### Searching among films with (100) faces that contain tin for a wanted work function

Which of 13 films with (100) faces that contain tin has a work function of 4.271 eV, within 0.040 eV? We calculate the work function with PBE in VASP, one candidate at a time.

Before we start, it helps to look at the mean nearest-neighbour distance of each candidate, which is known from earlier calculations.

```
candidate	crystal structure	film	mean nearest-neighbour distance (Å)
CoNi3Si3Sn(100)	–	8 Å, Sn at the surface	2.3068
NiCu2Sn(100)	Ama2	6.5 Å	2.6052
Cu2AgSn(100)	Ama2	4.4 Å	2.6528
Ni3Sn(100)	Pmmn	6.4 Å	2.5687
LaPdRuSn2(100)	I-4m2	6.7 Å	2.6942
CuAg2Sn(100)	Pmn2_1	7.1 Å	2.8375
Ag3Sn(100)	Pmmn	4.9 Å	2.9691
Al2SnSb3(100)	–	9 Å, Al at the surface	3.0366
CuAu3Sn4(100)	C2/m	16.5 Å	2.7194
Pd3Sn2Bi(100)	–	9 Å, Bi at the surface	2.7167
BaSn(100)	Cmcm	8.1 Å	3.2896
Sn(100)	I4/mmm	10.9 Å	3.2522
SnPbTeS(100)	Pmmn	6.5 Å	2.8707
```

For films with (100) faces that contain tin, earlier results suggest that a larger mean nearest-neighbour distance usually goes with a smaller work function. This helps us decide which candidate to try. Starting with Pd3Sn2Bi(100), we get a work function of 4.123 eV. To bring the value up toward the target, we try NiCu2Sn(100), with a smaller mean nearest-neighbour distance of 2.6052 Å. The result is 4.536 eV. A linear estimate from the last two results suggests a mean nearest-neighbour distance of about 2.6767 Å. Among the crystals still left, LaPdRuSn2(100) is nearest, at 2.6942 Å. Its result is 3.526 eV. From a linear estimate through the last two points, the target lay near a mean nearest-neighbour distance of 2.6286 Å. The nearest candidate left was Cu2AgSn(100), with 2.6528 Å. Its result was 4.289 eV. The search ends with Cu2AgSn(100), at 4.289 eV. That meets the target, and it needed four runs.